Goal: find the biaxial strain in the (0001) plane at which the band gap of LiNbS3 (R3c) reaches 0.839 eV, within 0.007 eV. Calculations with PBE in the unnamed code. The grid of settings is fixed at -4.5, -3, -1.5 and 0 %, so every run has to use one of these.

At -4.5 % the result is 0.702 eV. Too low on the first run, which already used an extreme setting. The search can only continue on the opposite side. -3 % gives 0.753 eV. Straight-line estimate: -0.5 %. Next run at 0 %, the nearest available, returns 0.836 eV. This result is close enough to 0.839 eV, and the search ends.